At which biaxial strain in the (001) plane does the in-plane stress of Hf3Nb5N8 (Fmm2) come to 9.799 GPa, to within 2.000 GPa? This is answered here by PBEsol calculations using VASP. No settings other than -3, -1.5, +1.5 and +3 % are available for runs.

The search is begun at -3 %, where -21.723 GPa is found. A value that is too low has been obtained up to this point. Given that more stretching needs more tensile stress, the next run is made at -1.5 %. The result is -10.222 GPa.

On a straight line through the last two results the target lies near +1.1 %. This is approximated by +1.5 %, which gives 9.310 GPa. The target of 9.799 GPa is thus reached within the tolerance, and the search ends here.